### Screening crystals of three elements by band gap

Which of 12 crystals of three elements has a band gap of 2.4 eV, within 0.2 eV? To answer this, we calculated the band gap of the candidates one at a time, with PBE in CP2K. The geometries entering these calculations come from an earlier relaxation with LDA.

The mean atomic mass of every candidate is already known and is listed in the table below.

| candidate | structure | mean atomic mass (u) |
|---|---|---|
| RbScO2 | R-3m | 40.61 |
| TiWO4 | I-4m2 | 49.28 |
| Sc2CdS4 | I-4 | 47.22 |
| Si3GeO8 | Immm | 23.74 |
| BaMnGe | P4/nmm | 88.30 |
| CaSiO3 | Pnma | 23.23 |
| GeSn2N4 | P2_1/m | 52.30 |
| Ta2NbN3 | Ima2 | 82.80 |
| LiTaO3 | R3c | 47.18 |
| LiTaO3 | P4/mbm | 47.18 |
| Sr2FeI6 | Fm-3m | 110.28 |
| TiSi7C8 | P3m1 | 21.28 |

For crystals of three elements, previous results indicate that the band gap tends to be smaller where the mean atomic mass is higher, and the choice of the next candidate followed this trend. We began with CaSiO3 and obtained a band gap of 4.6 eV. The result was too high. We therefore chose a candidate with a higher mean atomic mass, GeSn2N4 with 52.30 u, and obtained 0.9 eV. The last two results, joined by a straight line, suggest a mean atomic mass of about 40.51 u. The nearest remaining candidate is RbScO2 (40.61 u), for which we found 3.3 eV. With the value above the target, we moved to TiWO4, whose mean atomic mass of 49.28 u is higher, and found 0.0 eV. With the value below the target, we moved to LiTaO3 (R3c), whose mean atomic mass of 47.18 u is lower, and found 3.9 eV. This is too high, so we turned next to a crystal with a higher mean atomic mass, namely Sc2CdS4, whose mean atomic mass is 47.22 u. It gave 2.3 eV. This is the crystal that was sought, so the search ended here after six runs.